Here the question is at which biaxial strain in the (001) plane the in-plane stress of CdSnSb2 (I-42d) comes to −0.82 GPa (within 0.08 GPa). Calculations with PBEsol in GPAW 26.7.0 provide the answer. Runs are available at -1.5, -0.75, +0.75 and +1.5 % and at no other settings.

At +0.75 %, the starting point, the result is 0.41 GPa. The value so far is too high. Since more stretching needs more tensile stress, the next run moved to −0.75 %, which gave −0.39 GPa. Following a straight line through the two most recent runs, we expect the target around −1.56 %. At −1.5 %, the nearest available setting, we obtain −0.82 GPa. This is within the tolerance of the target value, so the search ends here after three runs.